Question: which of 10 crystals of three elements has an effective hole mass of 1.8 mₑ, within 0.1 mₑ? The effective hole mass is calculated with r2SCAN in VASP 6.6.1, one candidate at a time. The candidates and their band gap, taken from earlier calculations:

<table>
<tr><th>candidate</th><th>structure</th><th>band gap (eV)</th></tr>
<tr><td>Al3GaO6</td><td>R3</td><td>5.74</td></tr>
<tr><td>TaVO4</td><td>P-4m2</td><td>0.91</td></tr>
<tr><td>BaCu2O2</td><td>I4_1/amd</td><td>1.65</td></tr>
<tr><td>Sc3C2I</td><td>P-3m1</td><td>0.64</td></tr>
<tr><td>CsAuSe</td><td>Cmcm</td><td>2.07</td></tr>
<tr><td>CsCd4P3</td><td>P4/mmm</td><td>0.77</td></tr>
<tr><td>GaAgSe2</td><td>I-42d</td><td>0.81</td></tr>
<tr><td>CdSnSe2</td><td>R3m</td><td>0.96</td></tr>
<tr><td>MgCd3Te4</td><td>P-43m</td><td>1.60</td></tr>
<tr><td>Li6SbAs</td><td>Amm2</td><td>0.92</td></tr>
</table>

Among crystals of three elements, a larger band gap mostly goes with a larger effective hole mass, according to earlier results. The choice of the next candidate follows this trend.

1. First, Li6SbAs is calculated, giving 0.5 mₑ.
2. Below target, so the next choice is CsAuSe, with a larger band gap of 2.07 eV. It yields 0.8 mₑ.
3. Since the result falls short of the target, the search turns to Al3GaO6, whose band gap is larger, at 5.74 eV. Its result is 1.8 mₑ.

This is within the tolerance of the target, so this crystal is the one sought.